# Tuning the volume per atom of HfTaNb2C4 (Cmmm) by pressure

The question here is which pressure gives HfTaNb2C4 (Cmmm) a volume per atom of 11.429 Å³, within 0.008 Å³, and we settled it with r2SCAN calculations in VASP 6.6.1. Calculations are available only at 0, 1.5, 3 and 4.5 GPa, so the answer is limited to these settings.

The search began at 0 GPa, where the value is 11.480 Å³. It is known that pressure lowers the volume per atom. As the value so far is too high, the search turned to 3 GPa, where the result was 11.370 Å³. The last two runs, joined by a straight line, suggest roughly 1.4 GPa, and the nearest setting we could use, 1.5 GPa, yields 11.424 Å³. The result falls within the tolerance, so no further runs are needed. In total the search took three runs.